# Searching crystals of three elements for a given minimum direct gap

Using ABINIT with PBEsol, the minimum direct gap is calculated for one of 12 crystals of three elements after another, until one comes within 0.2 eV of 5.4 eV. For each candidate, the formation energy is known from earlier calculations:

| candidate | formation energy (eV/atom) |
|---|---|
| TiGeO4 (Pnc2) | -2.416 |
| GaAlN2 (I-42d) | -1.058 |
| LiBO2 (P2_1/c) | -2.425 |
| Ga2CdTe4 (I-4) | -0.327 |
| LiAgTe (half-Heusler) | -0.532 |
| Li2HgI4 (I-4) | -1.002 |
| SrSO3 (P2_1/m) | -2.284 |
| YIn5N6 (P-3m1) | -0.193 |
| Ba3SeO2 (I4/mmm) | -2.156 |
| AlInO3 (C2/m) | -2.243 |
| K2HgF4 (I4/mmm) | -2.195 |
| SiGeO4 (P2_12_12) | -2.206 |

As a guide, earlier results show that crystals of three elements with a higher formation energy mostly have a smaller minimum direct gap. First up is Li2HgI4, with a result of 2.0 eV. To bring the value up, a crystal with a lower formation energy is needed. LiBO2, with a formation energy of -2.425 eV/atom, gives 5.5 eV. This is the crystal that was being looked for, so the search ends here.